Finding the biaxial strain in the (0001) plane that gives TiReSe2S2 (P-6m2) the wanted density of states near the Fermi level

This section looks for the biaxial strain in the (0001) plane that brings the density of states near the Fermi level of TiReSe2S2 (P-6m2) to 0.805 states/eV per atom within 0.008 states/eV per atom. Each run is a PBE+D3(BJ) calculation in VASP. You can pick from -2.25, -1.5, -0.75 and 0 %, and no other settings are possible for the runs.

At -1.5 %, our first calculation gives 0.783 states/eV per atom.

That is too low. One run does not tell us which way to go, so we make a second run at 0 %, which gives 0.684 states/eV per atom.

We moved away from the target, so the next run is at -2.25 %, on the other side. It gives 0.824 states/eV per atom.

The search ends without a match. The results for -2.25 % and -1.5 %, which sit next to each other, bracket the target of 0.805 states/eV per atom, yet both miss it by more than the tolerance. -2.25 % is closer, at 0.824 states/eV per atom, and a linear estimate puts the target at about -1.90 %.

To keep track of what was done, the runs are summarised here in the order they were made.

```
strain (%)  DOS within 0.2 eV of the Fermi level (states/eV per atom)
-1.5                                                            0.783
0                                                               0.684
-2.25                                                           0.824
```